At which thickness of a film with (11-20) faces does the mean nearest-neighbour distance of AgPt (R-3m) reach 2.708 Å, to within 0.002 Å? Calculations with PBEsol in Quantum ESPRESSO answer this. The available settings are 5.6, 6.9, 8.3 and 9.7 Å, and no others.

The first run, at 8.3 Å, gives 2.692 Å.

That is too low, and one run does not show which way to go. A second run at 6.9 Å gives 2.683 Å.

That moved away from the target, so the search turns back to 9.7 Å. It gives 2.707 Å.

This is close enough, and the search ends.